**Finding a target transverse speed of sound within crystals of three elements**

The search covers 14 crystals of three elements. Goal: a transverse speed of sound of 2.564 km/s, within 0.100 km/s. Each candidate is run separately with SevenNet-0 in SevenNet. For all candidates, the mean atomic mass is available beforehand:

| candidate | structure | mean atomic mass (u) |
|---|---|---|
| MgZnTe2 | P4/mmm | 86 |
| In3AsO6 | R3 | 52 |
| Sc3In2N5 | I4/mmm | 43 |
| Ti6AlSn | P-6m2 | 54 |
| NiCu5Sn2 | Pmm2 | 77 |
| Ga5AsP4 | I-4m2 | 55 |
| Ni2SiGe | Pmn2_1 | 55 |
| Te2SO9 | Cmmm | 36 |
| Ga2InP3 | I-4m2 | 58 |
| Cu5PdSn2 | Pm | 83 |
| YBiO3 | P-3m1 | 69 |
| VMo7N8 | P3m1 | 52 |
| MgZn6O7 | Cm | 38 |
| CdHgS2 | P3m1 | 94 |

Among crystals of three elements, those with a higher mean atomic mass mostly have a lower transverse speed of sound, according to earlier results. The choice follows that. To begin, Cu5PdSn2 was calculated. It gives 1.464 km/s. Too low. A crystal with a lower mean atomic mass comes next: YBiO3, at 69 u. It gives 2.032 km/s. Below target, so Ga2InP3 is chosen for its lower mean atomic mass of 58 u. It yields 2.586 km/s. This is the crystal that was looked for.